At which thickness of a film with (101) faces does the work function of NiMo2 (I4/mcm) reach 4.748 eV, within 0.005 eV? Calculations with LDA in VASP answer this. Prior to these runs, each structure was relaxed with r2SCAN. The possible settings are 3.7, 5.5, 7.4 and 9.2 Å, and no others.

First result: 4.847 eV, at 7.4 Å.

Since the value is too high and one run leaves the direction open, we test 9.2 Å and get 4.855 eV.

Wrong direction, so we switch to 5.5 Å on the other side and obtain 4.792 eV.

Right direction, too short a step. Going on to 3.7 Å gives 4.749 eV.

The result is within tolerance, which ends the search after four runs.